Using PBEsol in GPAW, we searched for the biaxial strain in the (001) plane at which the density of RbKAu2O4 (Amm2) equalled 5.92 g/cm³ within 0.02 g/cm³. Runs could be carried out only at -3, -2, -1 and 0 %, so the search was restricted to these settings.

The first run, at 0 %, gave 5.87 g/cm³. At this stage the value was too low. It is known that stretching a crystal usually lowers its density. The search therefore continued with -2 %, and the result was 6.02 g/cm³. Treating the last two results as lying on a straight line gave an estimate of about -0.7 %, so the next run was made at -1 %, yielding 5.95 g/cm³. No setting met the target. The results for -1 % and 0 %, two neighbouring settings, bracketed 5.92 g/cm³, but both lay outside the tolerance. The nearest was -1 % at 5.95 g/cm³, and linear interpolation between them put the target at roughly -0.6 %.